Locating the pressure that sets the volume per atom of TaSbS4 (Cm)

We searched for the pressure at which the volume per atom of TaSbS4 (Cm) equals 20.23 Å³ to within 0.10 Å³. All runs used PBE+D3(BJ) as implemented in VASP. Runs can be performed at 0, 1.5, 3 and 4.5 GPa, and at no other setting.

The starting point was 0 GPa, which gave 21.40 Å³. So far the result is too high. It is known that pressure lowers the volume per atom. The search therefore moves to 1.5 GPa. There the value is 20.53 Å³.

A further step in the same direction, to 4.5 GPa, gave 19.41 Å³. The last two runs define a straight line that meets the target at roughly 2.3 GPa. The nearest setting we could use was 3 GPa, and it gave 19.90 Å³. No available setting meets the tolerance. The results for 1.5 GPa and 3 GPa, two adjacent settings, lie on either side of 20.23 Å³. The better of these is 1.5 GPa, giving 20.53 Å³. Interpolating linearly between them, the target would be reached at about 2.2 GPa.